### Finding the biaxial strain in the (110) plane at which CaMgFeH6 (F-43m) reaches a wanted maximum zone-centre phonon frequency without LO shift

This search targets a maximum zone-centre phonon frequency without LO shift of 1823 cm⁻¹ (within 1 cm⁻¹) for CaMgFeH6 (F-43m), varying the biaxial strain in the (110) plane. All runs use PBEsol in GPAW. Runs can be performed at -1.5, -0.75, 0, +0.75 and +1.5 %, but not at any intermediate setting.

Our first run is at 0 % and gives 1812 cm⁻¹. The value is below the target. A second run at +1.5 % is needed to find the direction, and gives 1802 cm⁻¹. A straight line through the last two runs reaches the target at about −1.65 %. The nearest available setting, −1.5 %, gives 1823 cm⁻¹. That result meets the target of 1823 cm⁻¹ within the tolerance, and we stop after three runs.